Tuning the lattice parameter a of Cd3Ni4Ge3 (P2/m) through the pressure

The task was to set the pressure so that Cd3Ni4Ge3 (P2/m) had a lattice parameter a of 4.99 Å, within 0.01 Å. Calculations with PBEsol in GPAW answered it. Runs were possible only at 0, 5, 10, 15 and 20 GPa.

The first run was at 0 GPa. It gave 5.09 Å. Pressure usually shortens the lattice parameters. The value so far was too high, so this fixed the side to search. We ran 5 GPa and obtained 5.03 Å. A linear estimate put the target at about 8.3 GPa. The next run used 10 GPa, the nearest setting. Result: 4.99 Å. That fell within the tolerance. No further run was needed.